The task: find the biaxial strain in the (001) plane at which the band gap of AlGaAsP (Pmm2) comes to 1.71 eV, within 0.02 eV. The runs use G0W0@r2SCAN in VASP 6.6.1. The structures were relaxed beforehand with PBEsol, a different method. Only a limited set of settings is available. It consists of -3, -2, -1 and 0 %.

We start at -3 %. The result is 1.67 eV.
Because the first run sat at the end of the range and came out too low, only one side can be searched. -1 % is tried next. It yields 1.88 eV.
Results at -3 % and -1 % bracket the target. We try -2 %, which lies between them, and get 1.78 eV.
At this point the search stops. Neither -3 % nor -2 % is within the tolerance, although 1.71 eV lies between their results. The two are neighbours. Closest is -3 %, with 1.67 eV. Interpolating linearly gives about -2.6 % for the target.